### Target mean nearest-neighbour distance of YZn (CsCl type): search over strain along [001] under uniaxial stress

Calculations with LDA in GPAW were used to determine the strain along [001] under uniaxial stress at which the mean nearest-neighbour distance of YZn (CsCl type) reaches 3.0118 Å, within 0.0008 Å. No settings other than -3, -1.5, 0, +1.5 and +3 % were considered in the calculations.

The search is started at 0 %, where 3.0035 Å is obtained. The next run used +1.5 %, which gave 3.0076 Å. This setting was chosen on the side indicated by physics, since stretching a crystal usually moves its atoms apart and the preceding value was too low. A linear estimate through the last two results gives about +3.0 %. The closest available setting, +3 %, is used next and yields 3.0120 Å. The deviation from the target is within the tolerance. The search was therefore closed.